# Screening films that contain zinc for a target electron affinity

The aim is to find, among 12 films that contain zinc, a crystal whose electron affinity is within 0.070 eV of 3.848 eV. Each candidate is calculated in turn with r2SCAN in GPAW 26.7.0. Earlier calculations give the following values of band gap for the candidates.

| candidate | crystal structure | film | band gap (eV) |
|---|---|---|---|
| CaZn2P2(10-11) | P-3m1 | 12.3 Å | 1.26 |
| Zn2AgBO4(100) | I-42m | 11.8 Å | 1.06 |
| ZnS(001) | P4_2/mnm | 3.8 Å | 3.74 |
| ZnPbSeS(10-10) | P6_3mc | 10.2 Å | 1.42 |
| ZnSe(110) | zinc blende | 8.0 Å | 2.43 |
| Zn2TeSe(11-20) | R3m | 6.2 Å | 2.12 |
| CdZnS2(11-20) | R3m | 7.9 Å | 2.42 |
| ZnCdHgTe3(100) | Imm2 | 9.0 Å | 1.47 |
| ZnHgTeSe(11-20) | P3m1 | 12.9 Å | 1.04 |
| Zn2CdO3(100) | Cmc2_1 | 10.1 Å | 1.24 |
| Zn3Se2S(100) | Cmc2_1 | 11.7 Å | 2.65 |
| ZnHgSeS(11-20) | R3m | 6.0 Å | 1.76 |

Previous results for films that contain zinc link a larger band gap mostly to a smaller electron affinity, and the choice is based on this.

First, ZnHgTeSe(11-20) is calculated, giving 4.500 eV. Being too high, the result calls for a larger band gap. ZnHgSeS(11-20), with 1.76 eV, gives 4.158 eV. A straight line through the last two points gives a band gap of about 2.41 eV. We take CdZnS2(11-20), whose band gap of 2.42 eV is nearest among those left, and obtain 3.877 eV. CdZnS2(11-20) gives 3.877 eV, which meets the target of 3.848 eV after three runs.